Selecting from crystals that contain oxygen by bulk modulus

This search identifies, among 14 crystals that contain oxygen, a crystal whose bulk modulus equals 79 GPa within 6 GPa, calculating one candidate at a time (PBE, VASP).

Each candidate's volume per atom, taken from earlier calculations, is listed in the table.

| candidate | structure | volume per atom (Å³) |
|---|---|---|
| Lu2GaInO6 | P-6m2 | 13.087 |
| SnSO | P2_13 | 16.325 |
| CaRuO3 | cubic perovskite | 12.016 |
| HfGeO4 | P-42_1m | 11.224 |
| Li2LuInO4 | I-4m2 | 11.603 |
| Ti2SnPbO6 | P4mm | 14.068 |
| MgGeSn2O6 | R3 | 12.697 |
| Ba2Sn3PbO9 | P4/mmm | 14.412 |
| ZrSiN2O | Cc | 15.655 |
| Si3CO8 | C2 | 12.249 |
| HfSi2GeO8 | Pmmm | 9.771 |
| HfGeSn2O8 | Immm | 11.970 |
| Mg2SnO4 | spinel | 11.623 |
| Zn2SnO4 | spinel | 12.043 |

Earlier results show that crystals that contain oxygen with a larger volume per atom mostly have a lower bulk modulus. The selection follows this trend. The first candidate, Si3CO8, gives 34 GPa. Since the value lies below the target, we turn to HfGeO4, whose volume per atom is smaller at 11.224 Å³. It gives 202 GPa. Joining the last two results by a straight line gives a volume per atom of about 11.974 Å³ for the target. HfGeSn2O8, with 11.970 Å³, is nearest and gives 183 GPa. This is too high, so a crystal with a larger volume per atom follows: Zn2SnO4 (12.043 Å³), giving 150 GPa. The search ends without a match. The results so far and the guiding rule place the wanted volume per atom between 12.043 Å³ and 12.249 Å³, but no untried candidate falls in this interval. The closest result is that of Si3CO8, at 34 GPa.